The basal-plane product of resistivity and mean free path of MoSi2 (I4/mmm) is to be brought to 61.879 ×10⁻¹⁶ Ω m², within 0.300 ×10⁻¹⁶ Ω m², by choosing the pressure. The calculations use the unnamed code with r2SCAN. Calculations can be done at 0, 3, 6, 9 and 12 GPa and at no other setting.

Starting at 0 GPa, the result is 65.345 ×10⁻¹⁶ Ω m². A value that is too high at the outermost setting leaves a single direction open. The search therefore continues with 6 GPa and obtains 63.324 ×10⁻¹⁶ Ω m².

A straight line through the two latest results crosses the target near 10.3 GPa. The closest available setting is 9 GPa, and it yields 61.908 ×10⁻¹⁶ Ω m². This agrees with 61.879 ×10⁻¹⁶ Ω m² to within the tolerance, and the search is complete.